Target: an effective electron mass of 0.991 mₑ, within 0.030 mₑ, among 13 crystals that contain silicon. Method: PBE in VASP, one candidate per run. The following values of band gap come from earlier calculations on the candidates.

| candidate | structure | band gap (eV) |
|---|---|---|
| LuYSi2O7 | C2/m | 4.9 |
| SiGeSn2O8 | P-1 | 1.2 |
| Zr2HfSiO8 | Cmmm | 2.5 |
| Si5C3 | C2/c | 0.4 |
| Si3N4 | Fd-3m | 3.3 |
| ZrSiO4 | Pmma | 4.1 |
| HfSiGe2O8 | C222 | 2.8 |
| LiSiBO4 | I-4 | 6.4 |
| Cd4SiSnO8 | F-43m | 0.4 |
| In2Cd3SiO8 | Cm | 0.4 |
| ZrHf2Si4SnO16 | Immm | 2.1 |
| TiSiSnO6 | P1 | 3.4 |
| Si16Ge3C | P1 | 0.4 |

In earlier results for crystals that contain silicon, those with a larger band gap mostly also had a larger effective electron mass. This trend is used to decide which candidate to try next. The first candidate is Si16Ge3C, with an effective electron mass of 0.290 mₑ. Because the last result falls short of the target, ZrSiO4 is taken next for its larger band gap of 4.1 eV. Its result is 0.987 mₑ. The result matches the target of 0.991 mₑ within the tolerance, and this crystal is the one sought. The search ends after two runs.